**Debye temperature among crystals that contain tantalum**

We search 10 crystals that contain tantalum for a Debye temperature of 305.6 K, within 10.0 K, calculating one candidate at a time with PET-OMAD-S in UPET.

Each candidate's mean atomic mass is known beforehand and is given here.

```
candidate  structure  mean atomic mass (u)
TaAl2SbO8         P2                  40.4
Ta3Nb2C5        C2/m                  78.9
HfTaNbC3        Imm2                  81.4
HfTaC2          R-3m                  95.9
HfTa2SiC4       P3m1                  77.1
TaNbSi2         Amm2                  82.5
Ta6AlSb         Pm-3                 154.3
TaNbW2        P4/mmm                 160.4
TaInSe2S2     P2_1/c                  86.3
Zr2TaGe2      P4/mbm                 101.7
```

Since earlier results for crystals that contain tantalum mostly pair a higher mean atomic mass with a lower Debye temperature, the candidates are chosen accordingly.

For the first candidate, Ta3Nb2C5, the Debye temperature comes out as 524.1 K. The value is too high, so we turn to Ta6AlSb, whose mean atomic mass is higher at 154.3 u. Its result is 299.9 K. This crystal meets the target of 305.6 K within the tolerance, and the search stops.